The target is a Young's modulus of 55 GPa, within 2 GPa, among 12 crystals that contain cadmium. Calculations with r2SCAN in the unnamed code were done for one candidate at a time.

For each of the candidates, the mean nearest-neighbour distance is known from previous calculations. These values are given below.

```
candidate         structure  mean nearest-neighbour distance (Å)
K4CdP2                 R-3m                               2.9140
CdO               rock salt                               2.3530
Zn2CdHgS4              P3m1                               2.4043
CdPb5S6                C2/m                               2.8355
Cd2Ge          antifluorite                               2.8276
ZnCd3Se4              P-43m                               2.5412
ZnCdSn2As2P2             P1                               2.4700
ZnCdO2                  R3m                               2.0152
MgZnCdTe3              P3m1                               2.7341
CdPbAs2               I-42d                               2.6751
BaNa4SrCd2Sb4            Pm                               3.1189
Be2CdHgS4              P3m1                               2.2412
```

Earlier results for crystals that contain cadmium show that those with a larger mean nearest-neighbour distance mostly have a lower Young's modulus, and this was used to guide the choice of candidates. For the first candidate, MgZnCdTe3, the Young's modulus is 43 GPa. Since the result is too low, I moved to CdPbAs2, whose mean nearest-neighbour distance is smaller at 2.6751 Å, and this gives 55 GPa. This is close enough to 55 GPa to meet the tolerance, so this crystal is the one that was wanted.